### Finding the strain along [001] under uniaxial stress that gives TiN (rock salt) a set transverse strain

Target: a transverse strain of −0.185 % for TiN (rock salt), within 0.040 %. Calculations with PW91 in VASP search over strain along [001] under uniaxial stress. Only the settings -2, -1, +1 and +2 % are available for runs.

The first run, at −1 %, gives 0.197 %.

So far the result is too high, and a crystal that is stretched in one direction usually shrinks across it. The search therefore moves to +1 %: −0.180 %. That meets the target of −0.185 % within tolerance. The search stops here, after two runs.